A wanted band gap among crystals that contain gallium

The search covers 11 crystals that contain gallium and looks for a band gap of 0.352 eV ± 0.040 eV. Each candidate gets its own PBE+D3(BJ) calculation in SIESTA.

Each candidate already has a calculated formation energy. The values are these:

\begin{tabular}{lr}
\hline
candidate & formation energy (eV/atom) \\
\hline
Ga5InAs5P (Cm) & -0.284 \\
GaInO3 (R-3) & -1.739 \\
Ga2TeSe (P-3m1) & -0.424 \\
AlGa3In2P6 (P3m1) & -0.324 \\
Ga4TeSeS2 (P3m1) & -0.560 \\
GaIn2Se3 (Cm) & -0.529 \\
Al2GaInTeSe3 (Cm) & -0.535 \\
Zn2Al3GaO8 (R-3m) & -2.492 \\
GaInSe2 (P-6m2) & -0.527 \\
Ga2SeS (R3m) & -0.669 \\
Ga4BAs5 (R3m) & -0.147 \\
\hline
\end{tabular}

The choice follows a trend seen in earlier results for crystals that contain gallium. Those with a higher formation energy mostly have a smaller band gap.

The first calculation treats AlGa3In2P6 and yields 0.894 eV. The result exceeds the target. We move to a higher formation energy and pick Ga4BAs5 (-0.147 eV/atom), which gives 0.000 eV. By a straight line through the last two results, the target lies near a formation energy of -0.217 eV/atom. Closest among those left is Ga5InAs5P with -0.284 eV/atom, and it gives 0.317 eV. The result matches the target of 0.352 eV within the tolerance. This is the crystal the search looks for.